Sought is the crystal among 13 crystals of the Cu3Au type with a bulk modulus of 75.5 GPa, within 8.0 GPa. The bulk modulus is calculated one candidate at a time with rev-vdW-DF2 in VASP.

Values of volume per atom already calculated for the candidates are collected in the following table.

| candidate | volume per atom (Å³) |
|---|---|
| Cu3Pt | 12.719 |
| NiPt3 | 14.334 |
| YGa3 | 19.201 |
| Au3Pt | 16.949 |
| LuGa3 | 18.274 |
| MnPt3 | 14.866 |
| MgGa3 | 18.429 |
| Pd3Pt | 14.998 |
| TiZn3 | 14.785 |
| PtRu3 | 13.942 |
| NiPd3 | 13.986 |
| Zn3Mo | 14.188 |
| LiGa3 | 16.603 |

The choice is guided by a trend seen in earlier results for crystals of the Cu3Au type: as the volume per atom rises, the bulk modulus mostly falls.

A bulk modulus of 177.8 GPa is obtained for Cu3Pt, the first candidate. This is too high, so a crystal with a larger volume per atom is taken next: MnPt3, with 14.866 Å³. It gives 232.9 GPa. MnPt3 does not follow the rule of thumb, as its result moved away from the target. The volume per atom thus does not account for everything, and the search is continued. Since the value is too high, MgGa3 is calculated next for its larger volume per atom of 18.429 Å³. The result is 49.0 GPa. A straight line through the last two results puts the target at a volume per atom of about 17.916 Å³. LuGa3 comes nearest among those left (18.274 Å³) and gives 71.1 GPa. The search among the crystals ends here, since this one fulfils the condition.